Crystals of two elements and the search for a wanted transverse speed of sound

Using rigid-ion Morse in LAMMPS, we calculate the transverse speed of sound of 9 crystals of two elements one after the other until one reaches 5.13 km/s within 0.10 km/s. We know the mean atomic mass of all candidates in advance, as the table below shows.

| candidate | mean atomic mass (u) |
|---|---|
| SiO2 (P4_2/mnm) | 20 |
| MgO (rock salt) | 20 |
| SnO2 (P4_2/mnm) | 50 |
| MgO (zinc blende) | 20 |
| Al2O3 (R-3c) | 20 |
| Al2O3 (R-3) | 20 |
| SrO (P6_3/mmc) | 52 |
| GeO2 (P4_2/mnm) | 35 |
| SnO2 (rutile) | 50 |

The choice of the next candidate follows a trend seen in earlier results for crystals of two elements: a higher mean atomic mass mostly comes with a lower transverse speed of sound.

1. The search starts with MgO (rock salt). Its transverse speed of sound is 5.36 km/s.
2. The value lies above the target. We therefore choose GeO2, with a higher mean atomic mass of 35 u, and obtain 5.16 km/s.

With this crystal the search reaches its goal. It takes two runs in all.